## Effective electron mass as the selection criterion among crystals that contain lithium

Which of 14 crystals that contain lithium has an effective electron mass of 0.29 mₑ, within 0.02 mₑ? To answer this, PBE calculations in FLEUR were run for one candidate at a time. Structure relaxation had been done earlier with PBEsol. The table below records the band gap of each candidate, taken from earlier calculations.

```
candidate,structure,band gap (eV)
SrLiIn3P4,P-43m,0.492
RbLiMgF4,P4/mmm,5.647
Li5BrCl4,R-3m,5.282
NaLiH2,P4/mmm,3.721
LiCdP,half-Heusler,0.742
Li2YInO4,I-4m2,2.703
LiInTe2,I4/mcm,0.404
Li4NF,I4_1/a,2.295
Li4BrCl3,C2/m,5.636
LiBiO3,R-3,1.295
Li2Se,antifluorite,2.957
Li8SnO6,R-3,4.127
LiAgCl2,P4/mmm,1.347
LiInO2,R-3m,2.423
```

For crystals that contain lithium, earlier results indicated that the effective electron mass was mostly larger when the band gap was larger. Candidates were picked on that basis. For LiInO2, the first candidate, the result was 0.33 mₑ. The result lay above the target. The next candidate, Li4NF, had a smaller band gap (2.295 eV) and gave 0.49 mₑ. For Li4NF, the value went the wrong way despite the rule of thumb. The band gap alone did not decide the outcome, and the search went on. Since the value exceeded the target, LiInTe2 was chosen for its smaller band gap of 0.404 eV. Its result was 0.20 mₑ. From the last two points, a straight line gave about 0.991 eV for the band gap at the target. LiCdP, with 0.742 eV, was nearest among those left and gave 0.08 mₑ. LiCdP did not follow the rule of thumb: its result moved away from the target. Factors besides the band gap played a part, and further candidates were calculated. Since the value fell short of the target, LiAgCl2 was chosen for its larger band gap of 1.347 eV. Its result was 0.30 mₑ. This was the crystal sought, and the search for 0.29 mₑ ended after five runs.